## Finding the biaxial strain in the (0001) plane at which B2SbAs (P3m1) reaches a target mean nearest-neighbour distance

In this exercise, we look for the biaxial strain in the (0001) plane at which B2SbAs (P3m1) has a mean nearest-neighbour distance of 2.121 Å, to within 0.001 Å. The calculations use PBE in GPAW. Keep in mind that runs exist for -2.4, -1.6, -0.8 and 0 % only.

We start at -2.4 % and get 2.112 Å.

So far the value is too low. Since stretching a crystal usually moves its atoms apart, the next run uses -0.8 %, which gives 2.129 Å.

A linear estimate based on the last two runs points to about -1.55 %. We take the nearest available setting, -1.6 %, which gives 2.120 Å.

That is close enough to the target of 2.121 Å, and we stop after three runs.